For 13 crystals of space group R3m, the formation energy is not yet known. The crystal that reaches −1.88 eV/atom, within 0.08 eV/atom, is located by calculating the candidates successively with PBE+D3(BJ) in Quantum ESPRESSO 7.5.

For each of the candidates, the volume per atom is already known from previous calculations and is shown below.

\begin{tabular}{lr}
\hline
candidate & volume per atom (Å³) \\
\hline
CdHgSeS & 27.3 \\
SnBi2P2I2 & 28.5 \\
BiAsTeSe2 & 26.6 \\
Mg2AsI & 30.7 \\
GeSnP2 & 26.2 \\
AlInO3 & 12.0 \\
InSbTe3 & 30.6 \\
LiPO3 & 15.6 \\
AlCuSeO & 14.7 \\
BiSb & 32.3 \\
Al2O3 & 9.2 \\
NaAsNF & 13.0 \\
GaInS2 & 23.6 \\
\hline
\end{tabular}

Among crystals of space group R3m, a larger volume per atom has generally gone together with a higher formation energy in earlier results, and the search makes use of this.

1. The first calculation concerns GaInS2, and the result is −0.64 eV/atom.
2. A smaller volume per atom is called for, as the last value was too high. For NaAsNF, with a volume per atom of 13.0 Å³, the calculation gives −0.94 eV/atom.
3. As the result exceeds the target, the next candidate should have a smaller volume per atom. Al2O3, with 9.2 Å³, gives −2.96 eV/atom.
4. The last two results, joined by a straight line, suggest a volume per atom of about 11.2 Å³. Among the candidates not yet calculated, AlInO3 (12.0 Å³) is closest. It gives −1.92 eV/atom.

This crystal therefore meets the requirement, and the search ends.